### Screening crystals that contain tantalum for a particular density

Calculations with r2SCAN+D3(BJ)-ATM in the unnamed plane-wave code are used to identify which of 9 crystals that contain tantalum reaches a density of 8.091 g/cm³, within 0.300 g/cm³. The candidates are treated one at a time.

For each candidate, the mean atomic mass is available in advance, as shown here.

| candidate | structure | mean atomic mass (u) |
|---|---|---|
| Ta5W2C7 | R-3m | 97 |
| Ta2SeS | P-6m2 | 118 |
| SrTa2O6 | P-31m | 61 |
| TaSiC2 | P3m1 | 58 |
| TaNb3P4 | C2 | 73 |
| LiTaS3 | R3c | 57 |
| Ba2TaBiO6 | R-3 | 76 |
| YTaO4 | C2/c | 56 |
| TaSnS4 | P2/m | 71 |

For crystals that contain tantalum, earlier work suggests a general tendency: where the mean atomic mass is higher, the density is mostly higher as well. The search makes use of this. The search starts with YTaO4, which gives 7.584 g/cm³. Too low, then. Moving to a higher mean atomic mass leads to TaSiC2 (58 u), for which the calculation returns 7.944 g/cm³. The result identifies this crystal as the one sought, which concludes the search.